### Control of the volume per atom of TiInNi2 (Heusler) by the biaxial strain in the (001) plane

We ask at which biaxial strain in the (001) plane the volume per atom of TiInNi2 (Heusler) reaches 14.49 Å³ within 0.01 Å³, and answer this with MACE-MPA-0 calculations in MACE. We compute this quantity only at -0.75, 0, +0.75 and +1.5 %.

A first calculation at 0 % gives 14.38 Å³.

So far the value is too low. The known trend that stretching a crystal usually gives it more volume points toward +1.5 %, and the run there produces 14.49 Å³. This result lies within the tolerance, and the search ends.